Which of 11 crystals that contain tin has a density of 8.30 g/cm³, within 0.10 g/cm³? We calculate the density for one candidate at a time with LDA in CP2K 2026.2. For all candidates, the mean atomic mass is available beforehand, as listed below.

| candidate | mean atomic mass (u) |
|---|---|
| Ge11Sn5 (Pm) | 87.03 |
| Sn4TeSe2S (Pmmm) | 99.06 |
| Rb2SnI6 (Fm-3m) | 116.78 |
| GeSn4C3 (P-4m2) | 72.94 |
| MgSnPb3S5 (I4mm) | 92.49 |
| SnPb4Se5 (R-3m) | 134.24 |
| SiSn (Ama2) | 73.40 |
| Si3Sn (P2_1/m) | 50.74 |
| Si2GeSn (P31m) | 61.88 |
| Si5Ge6Sn (Pmm2) | 57.91 |
| Si2GeSnPbC3 (Pm) | 61.34 |

The search draws on earlier results for crystals that contain tin, which show that a higher mean atomic mass mostly comes with a higher density. The first candidate is Ge11Sn5, with a density of 5.73 g/cm³. Too low, so we turn to SnPb4Se5, whose mean atomic mass of 134.24 u is higher. It gives 8.33 g/cm³. This result meets the target: SnPb4Se5 gives 8.33 g/cm³, found after two runs.